Searching crystals of four elements for a target effective electron mass

The task is to find, among 11 crystals of four elements, one with an effective electron mass of 0.46 mₑ within 0.01 mₑ. Candidates are calculated one after another using PW91 in FLEUR MaX-R8.1. Structural relaxation was done beforehand, with PBE. Earlier calculations give the band gap of each candidate, as listed in the table below.

```
candidate   structure  band gap (eV)
AlGaCu2O4       P-3m1          1.201
YSc2InN4          R3m          0.796
MgPbTeSe          R3m          0.572
Li2TaNbO6        P4/m          2.060
YScAl2N4         Pmm2          0.854
Cs2SnPbCl6     P4/mmm          1.463
LuSc2AlO6          R3          4.368
Y2GaInN4        P-42m          0.459
YScAlN3          P3m1          0.392
Ti2Pt2SiGe        R3m          0.876
ScGaCu2O4       P-3m1          0.865
```

Previous work on crystals of four elements shows that a larger band gap mostly comes with a larger effective electron mass, which gives us a sensible order in which to try the candidates.

First, Cs2SnPbCl6 is calculated, giving an effective electron mass of 0.25 mₑ.

Since the value is too low, we try Li2TaNbO6, whose band gap is larger at 2.060 eV. The result is 0.46 mₑ.

As this falls within the tolerance, the search ends with this crystal, after two runs in total.